Goal: among 10 crystals of space group P2_13, a crystal with a minimum optical phonon frequency of 105.89 cm⁻¹ (within 4.00 cm⁻¹). Each candidate was run singly with PET-OMAD-S in UPET. Values of mean nearest-neighbour distance from earlier calculations, one per candidate:

```
candidate,mean nearest-neighbour distance (Å)
GaPt,2.588
RuSi,2.376
PtBiSe,2.648
SnSO,2.295
AlCo,2.361
AlNi,2.392
PdBiSe,2.639
PdAsSe,2.475
CoAsS,2.266
NiBiSe,2.508
```

The next candidate was chosen using earlier results for crystals of space group P2_13, in which a larger mean nearest-neighbour distance mostly came with a lower minimum optical phonon frequency.

Started with PdBiSe, which gave 47.12 cm⁻¹. Too low, so a crystal with a smaller mean nearest-neighbour distance was taken next: PdAsSe (mean nearest-neighbour distance 2.475 Å). It gave 74.83 cm⁻¹. The last two results, joined by a straight line, placed the target near a mean nearest-neighbour distance of 2.291 Å. The nearest candidate left, SnSO at 2.295 Å, was run next and gave 106.27 cm⁻¹. Its result lay within the tolerance, so this was the crystal looked for. The search ended after three runs.